# A screen of crystals that contain molybdenum for a chosen formation energy

Using SevenNet-l3i5 in SevenNet 0.13.0, the formation energy was computed candidate by candidate to find, among 14 crystals that contain molybdenum, one at −0.88 eV/atom within 0.04 eV/atom.

The following table lists the candidates together with their mean nearest-neighbour distance, taken from earlier calculations.

| candidate | structure | mean nearest-neighbour distance (Å) |
|---|---|---|
| MoP | NiAs type | 2.46 |
| Ti2TaMoCN3 | P3m1 | 2.18 |
| TaWMo2As2P2 | Pm | 2.47 |
| TiMo6 | Fmmm | 2.72 |
| WMoN2 | P-3m1 | 2.20 |
| Ti3MoSi4 | Pm | 2.48 |
| HfTi3MoN5 | R3m | 2.14 |
| TaMoC2 | Pmm2 | 2.23 |
| TiMoN2 | P4/mmm | 2.13 |
| ZrTi2Mo3N6 | P3m1 | 2.13 |
| ReMoP2 | P-3m1 | 2.43 |
| Co3Ru3WMo | Pm | 2.57 |
| TaCo4Mo | F-43m | 2.49 |
| Ta3Mo3C2N | P3 | 2.13 |

Among crystals that contain molybdenum, a larger mean nearest-neighbour distance had mostly gone with a higher formation energy in earlier results, and this was used to select the next candidate.

1. The first candidate was Co3Ru3WMo, with a calculated formation energy of −0.07 eV/atom.
2. As the result was too high, Ti2TaMoCN3 followed, with a smaller mean nearest-neighbour distance of 2.18 Å. It gave −0.89 eV/atom.

This crystal was accordingly the one sought, and no further candidates were examined after two runs.